**Selection by density from crystals that contain silicon**

This entry searches 13 crystals that contain silicon for a density of 3.8 g/cm³ within 0.2 g/cm³, calculating one candidate at a time by PBE in the unnamed plane-wave code.

Known beforehand is the mean atomic mass of each candidate. It is listed here.

```
candidate    structure  mean atomic mass (u)
NiRu2Si6          Immm                  47.7
LiY2Si2         P4/mbm                  48.2
HfTi2TaSi4        Pmm2                  70.9
SiGeSnN4        P2_1/m                  39.4
ScGaSi2O7           C2                  25.7
ZrSi2O6             C2                  27.0
VWSi2Ge2          Amm2                  72.7
NbSiAs          P4/nmm                  65.3
FeCoSi4         P4/mmm                  37.9
Zr3HfSi3Ge          Pm                  76.1
Zn4SiGeO8          I-4                  35.0
SiC                R3m                  20.0
Ta2NbSi2Ge4       C222                  89.1
```

For crystals that contain silicon, earlier results show that a higher density mostly comes with a higher mean atomic mass. This guides my choice among the candidates.

Beginning with VWSi2Ge2, I get 8.5 g/cm³.

To bring the value down I take SiC, whose mean atomic mass of 20.0 u is lower. It yields 3.2 g/cm³.

The linear estimate through the last two points is a mean atomic mass of 26.0 u. The nearest candidate still open is ScGaSi2O7, with 25.7 u. The result is 3.8 g/cm³.

This crystal meets the target of 3.8 g/cm³, so the search ends here.